The task is to find, among 12 crystals of space group R-3m, one with a formation energy of -1.44 eV/atom (within 0.06 eV/atom). Candidates are calculated one by one using PBEsol in the unnamed plane-wave code. We have the mean nearest-neighbour distance for all candidates from earlier calculations. They are listed here.

| candidate | mean nearest-neighbour distance (Å) |
|---|---|
| Hf5Al2C3 | 2.39 |
| GaInTe2 | 2.97 |
| Li2HCl | 2.29 |
| Mn2GaCo4Pb | 2.42 |
| Cd3HgSe4 | 2.81 |
| MgCuO2 | 2.10 |
| CaPtO2 | 1.99 |
| V2Ir3Ru3 | 2.67 |
| Ga4InN5 | 2.14 |
| CsTe2Se6 | 2.73 |
| ScHfN2 | 2.24 |
| Ti2CN | 2.12 |

For crystals of space group R-3m, the mean nearest-neighbour distance and the formation energy have mostly risen together in earlier results. So we pick candidates with that in mind. The first candidate is V2Ir3Ru3. Its formation energy comes out at -0.32 eV/atom. That is above the target. A crystal with a smaller mean nearest-neighbour distance should help, so Ga4InN5 (2.14 Å) is next, giving -0.05 eV/atom. Ga4InN5 went the wrong way, which shows that the mean nearest-neighbour distance alone does not settle it. Since the result is too high, we turn to CaPtO2, which has a smaller mean nearest-neighbour distance (1.99 Å). It gives -1.44 eV/atom. This is the crystal we were looking for, so the search stops here.